In search of the right share of O replaced by S: the mean nearest-neighbour distance of MgO (rock salt)

The aim here is to find the share of O replaced by S at which MgO (rock salt) attains a mean nearest-neighbour distance of 2.45 Å, to within 0.04 Å. The answer comes from calculations with PBE+D3(BJ), run in Quantum ESPRESSO. Within this study, a crystal can be computed at 0, 25, 50 and 100 % only.

A first calculation at 0 % yields 2.10 Å.

Since the first run already used an extreme setting and its result came out too low, there was no choice about the direction of the next step. That step was 50 %, with a result of 2.37 Å.

The step helped but fell short, so the setting is pushed on to 100 %, giving 2.58 Å.

No setting met the target. The results at 50 % and 100 %, which are neighbouring settings, bracket 2.45 Å, yet neither lies within the tolerance. The closer of the two is 50 %, at 2.37 Å, and a straight-line interpolation between them reaches the target near 69 %.